At which pressure does the lattice parameter b of ZrSnS4 (P2/m) reach 3.611 Å, to within 0.001 Å? Calculations with LDA in VASP 6.6.1 answer this. No setting other than 0, 0.5, 1, 1.5 and 2 GPa can be run.

Starting at 2 GPa, the value comes out at 3.585 Å.
So far the result is too low. It is known that pressure usually shortens the lattice parameters. The search therefore moves to 1 GPa, which gives 3.598 Å.
A straight line through the two latest points meets the target at roughly 0.00 GPa. Next is 0 GPa, the nearest available, giving 3.611 Å.
This is close enough, and the search ends.